**Elastic constant C11 among crystals that contain zinc**

Which of 15 crystals that contain zinc has an elastic constant C11 of 56.6 GPa, within 10.0 GPa? Candidates are calculated one by one with MACE-MPA-0+D3(BJ) in MACE. Formation energy of the candidates, from earlier calculations:

```
candidate            formation energy (eV/atom)
ZnAl4As4Se (R3m)                        -0.4715
La2ZnSiO6 (P4/mmm)                      -2.9865
ScZnInO4 (R3m)                          -2.3768
MgZnIn4O8 (F-43m)                       -1.9110
ZnSnSe2 (R3m)                           -0.4199
Zn2Cd2TeSe3 (R3m)                       -0.5110
MgZnCd2O4 (P3m1)                        -1.6331
Sc2ZnSnO6 (P-6m2)                       -2.5544
Ca3ZnO4 (Pm-3m)                         -2.7553
Cs2ZnS2O6 (R-3m)                        -1.7513
Zn3Be2Se2S3 (R3m)                       -0.8067
ZnHg2Te2S (P3m1)                        -0.1763
Sc2ZnO4 (spinel)                        -3.1161
Zn3Cd2HgSe6 (P3m1)                      -0.5427
Mg3ZnSi2Sn2O12 (R3)                     -2.4705
```

Earlier results for crystals that contain zinc show that a higher formation energy mostly comes with a lower elastic constant C11. This guides the choice of candidate.

1. Starting point Mg3ZnSi2Sn2O12, result 327.0 GPa.
2. Result too high. Next candidate ZnHg2Te2S, formation energy -0.1763 eV/atom, higher than before. Result 52.4 GPa.

The result is close enough to 56.6 GPa, so this crystal is the one. Search finished.